Calculations with revPBE+D3(BJ), run in CP2K, are used here to find the pressure that brings the volume per atom of Ca4SbBr2N (I-4m2) to 24.140 Å³ within 0.100 Å³. Runs are possible at 0, 1, 2, 3 and 4 GPa, and at no other settings.

At 0 GPa, the starting point, the result is 25.791 Å³. It is well established that pressure lowers the volume per atom. Given that the current value is too high, 1 GPa is the natural next choice, and it yields 25.193 Å³. By a linear estimate from the last two runs, the target lies near 2.8 GPa. The run at 3 GPa, the nearest setting available, gives 24.178 Å³. That meets the target within the tolerance, so no further runs are needed.